Searching films with (001) faces for a given minimum direct gap

The search covers 8 films with (001) faces, looking for a minimum direct gap of 1.65 eV give or take 0.10 eV. Each candidate is calculated in turn, with PBEsol in VASP.

The table lists the mean nearest-neighbour distance for each candidate, taken from earlier calculations.

| candidate | crystal structure | film | mean nearest-neighbour distance (Å) |
|---|---|---|---|
| Zn3SbP5(001) | – | 14 Å, Sb at the surface | 2.2544 |
| Zr3S2O4(001) | – | 8 Å, S at the surface | 2.1391 |
| KHgSe(001) | C2/m | 7.2 Å | 2.9255 |
| Mg2ZnO3(001) | I4/mmm | 12.7 Å | 2.0979 |
| TiO2(001) | Pnma | 13.5 Å | 1.8339 |
| HfO2(001) | I4_1/amd | 5.2 Å | 2.0417 |
| BaLa2ZrO6(001) | P2_1/c | 12.0 Å | 2.1484 |
| BeO(001) | P4_2/mnm | 6.7 Å | 1.5798 |

Earlier results suggest a rule for films with (001) faces. Those with a larger mean nearest-neighbour distance mostly show a smaller minimum direct gap, and the next candidate is picked accordingly.

The first candidate is HfO2(001), with a minimum direct gap of 4.07 eV. Too high. The next candidate should have a larger mean nearest-neighbour distance, so KHgSe(001) (2.9255 Å) is tried. It gives 1.13 eV. Below the target, so the search moves to a smaller mean nearest-neighbour distance. Zn3SbP5(001), with 2.2544 Å, gives 1.72 eV. Having found the crystal that meets the target, the search stops after three runs.